Among 10 lanthanum vacancies, one with a defect formation energy of 12.406 eV, within 0.300 eV, was searched for by calculating candidates one by one with PBEsol in VASP.

The outward shift of the neighbours of each candidate, known from earlier calculations, is listed in the following table.

```
candidate,crystal structure,defect,mean outward shift of neighbours (Å)
LaRu2Si2,I4/mmm,"La vacancy, cell of 24 atoms",-0.004
LaZnPd2,P6_3/mmc,"La vacancy, cell of 31 atoms",-0.072
LaNi2Si,R-3m,"La vacancy, cell of 31 atoms",-0.011
LaCuSO,P4/nmm,"La vacancy, +1% biaxial strain in the (001) plane, cell of 31 atoms",0.222
LaNi2B2C,I4/mmm,"La vacancy, cell of 29 atoms",0.011
LaCuSeO,P4/nmm,"La vacancy, cell of 31 atoms",0.222
La2C2IBr,–,"La vacancy (5-fold site), sheet, cell of 23 atoms",0.195
LaYO3,P3m1,"La vacancy, cell of 29 atoms",0.298
La3Al3N2O6,Cm,"La vacancy (next to 1 N and 3 O), cell of 27 atoms",0.152
LaGaO3,R-3c,"La vacancy, cell of 29 atoms",0.196
```

In earlier results for lanthanum vacancies, those with a larger outward shift of the neighbours were mostly found to have a higher defect formation energy, and the candidates were selected accordingly.

1. With the La vacancy in LaZnPd2 as the first candidate, the defect formation energy is 3.988 eV.
2. The result falls short of the target. Moving to a larger outward shift of the neighbours, we calculated the La vacancy in LaCuSO (0.222 Å) and obtained 9.330 eV.
3. Being too low, the value calls for a larger outward shift of the neighbours. For the La vacancy in LaYO3, with 0.298 Å, the result is 12.610 eV.

Since its value matches the target of 12.406 eV within the tolerance, this crystal is the one that was looked for.